Which of 15 crystals of four elements has a band gap of 2.6 eV, within 0.2 eV? The band gap is calculated with HSEsol in VASP, one candidate at a time. Before these calculations, each structure was relaxed with PBE. The candidates and their known mean atomic masses:

```
candidate	mean atomic mass (u)
Sc2TiGeO7 (Cmc2_1)	29
Pt2Pb3SeS4 (Cm)	122
Si2GeSnO8 (Cmm2)	31
HfTiPb2O6 (I4/m)	74
CsLiCrO4 (F-43m)	37
YAlInN3 (P3m1)	45
HgPbTeSe (R3m)	154
Li2ScBiS4 (C2/m)	50
Cs3Rb3Br2O2 (Fmmm)	85
BaCaTi2O6 (Pmm2)	37
ScAlInN3 (Cm)	38
Al4SbAs2P (R3m)	51
Al2GaInSb4 (P-4m2)	91
RbNa2BO3 (Pmmn)	27
Sr3HfTi2O9 (P4/mmm)	45
```

Guide for crystals of four elements, from earlier results: a higher mean atomic mass mostly comes with a smaller band gap. For BaCaTi2O6, the first candidate, the result is 3.5 eV. Too high. Next comes Li2ScBiS4, with a higher mean atomic mass of 50 u, giving 2.5 eV. The match to 2.6 eV identifies this crystal as the one sought. Two runs were made in all.